The task is to find which of 8 crystals of space group I4/m has a band gap of 1.000 eV, within 0.100 eV. The band gap is calculated for one candidate at a time with r2SCAN in GPAW 26.7.0. Structural relaxation preceded the calculations and was carried out with PBEsol. The candidates and their known mean atomic mass are listed below.

| candidate | mean atomic mass (u) |
|---|---|
| TiAu4 | 167.15 |
| Ca2HfPbO6 | 56.18 |
| Ba4Sr | 127.39 |
| Sr2ZnTeO6 | 46.42 |
| Sr2TiSnO6 | 43.78 |
| Ga2Te5 | 111.06 |
| Sr2CuTeO6 | 46.24 |
| Sr2HfTiO6 | 49.76 |

The selection relies on a trend seen in earlier results for crystals of space group I4/m: a higher mean atomic mass mostly accompanies a smaller band gap. The search begins with Sr2TiSnO6, which gives 3.598 eV. The result is too high. The next candidate therefore has a higher mean atomic mass: Ba4Sr, at 127.39 u, which gives 0.000 eV. Joining the two latest results by a straight line gives a mean atomic mass of roughly 104.15 u for the target. Among those left, Ga2Te5, with 111.06 u, lies nearest. Its result is 1.025 eV. The value is within the tolerance of the target, so this is the crystal that was looked for, and three runs were needed.